To find a crystal among 15 crystals that contain gallium with a shear modulus of 105.10 GPa (within 3.00 GPa), I calculated candidates one at a time using PET-MAD-S 1.6 in UPET 0.3.1. From earlier calculations, the mean nearest-neighbour distance of each candidate is already known:

```
candidate     structure  mean nearest-neighbour distance (Å)
CaScGaN2            R3m                                 2.18
Y3GaP4            Pm-3m                                 2.81
Ga4Te2Se3S           Cm                                 2.42
Ga3Au2Ir2Sn3         Pm                                 2.57
Mg4GaBi            R-3m                                 2.77
AlGa2SbAs2         Imm2                                 2.50
Ga2In4Sb3P3          C2                                 2.52
CaAlGaSe4           I-4                                 2.47
Sc3GaC            Pm-3m                                 2.41
GaIn3Sb4           Pmm2                                 2.75
GaAgO2             R-3m                                 2.02
GaIn2Sb2P            Cm                                 2.54
Ga2InB2As5        I-4m2                                 2.29
GaIn2SbAs2         P3m1                                 2.59
GaB2P3            I-4m2                                 2.06
```

The choice is guided by a trend seen in earlier results for crystals that contain gallium: a larger mean nearest-neighbour distance mostly goes with a lower shear modulus.

Starting with Ga3Au2Ir2Sn3, the result is 28.67 GPa.

With the last result too low, GaB2P3 follows (mean nearest-neighbour distance 2.06 Å, which is smaller), and it gives 104.65 GPa.

It falls within the tolerance, so the crystal has been found.